Finding the biaxial strain in the (001) plane that gives Ca2SnTeO6 (C2/m) the wanted volume per atom

At which biaxial strain in the (001) plane does Ca2SnTeO6 (C2/m) have a volume per atom of 13.80 Å³? We accept a deviation of 0.01 Å³. The calculations use SevenNet-l3i5 in SevenNet. The available settings are 0, +0.5, +1 and +1.5 %. No other values can be used.

At 0 %, the first run gives 13.73 Å³. So far the result is too low. We use a known fact here: stretching a crystal usually gives it more volume. This points to +1 %, which gives 13.87 Å³. From the last two runs, a straight line points to about +0.50 %. We use +0.5 %, the nearest available setting. The result is 13.80 Å³. With 13.80 Å³ at +0.5 %, the target is met. In total we made three runs.